Search for the biaxial strain in the (11-20) plane at which In2O3 (R-3c) reaches a target strain normal to the plane

Sought: the biaxial strain in the (11-20) plane at which In2O3 (R-3c) has a strain normal to the plane of -0.7 %, within 0.1 %. Calculated with LDA in CP2K 2026.2. The available settings are limited to -1.5, -0.75, +0.75 and +1.5 %.

A first run at -0.75 % yields 0.7 %.
So far the result is too high, and because a crystal that is stretched in a plane usually gets thinner across it, the search moves to +1.5 %: -1.4 %.
The last two runs, joined by a straight line, put the target at about +0.75 %. The run at +0.75 %, nearest available, gives -0.7 %.
The result is within the tolerance, and the search stops.